A search for a target density of YPd3Ge (P4mm) by adjusting the biaxial strain in the (001) plane

Calculations with PBE in SIESTA are used to find the biaxial strain in the (001) plane at which YPd3Ge (P4mm) has a density of 8.40 g/cm³, to within 0.01 g/cm³. At settings other than 0, +1, +2 and +3 %, no runs could be done.

We start at 0 %, which gives 8.51 g/cm³.

Up to this point the value was too high. It is known that stretching a crystal usually lowers its density, so the search moved to +2 % and obtained 8.36 g/cm³.

The last two runs give a linear estimate of about +1.5 %. The nearest setting to this is +1 %, where the result is 8.43 g/cm³.

Settings +1 % and +2 % are neighbours, and their results bracket 8.40 g/cm³. Since neither result falls within the tolerance, no setting was found. The closest result, 8.43 g/cm³, belongs to +1 %. A linear estimate places the target at about +1.4 %.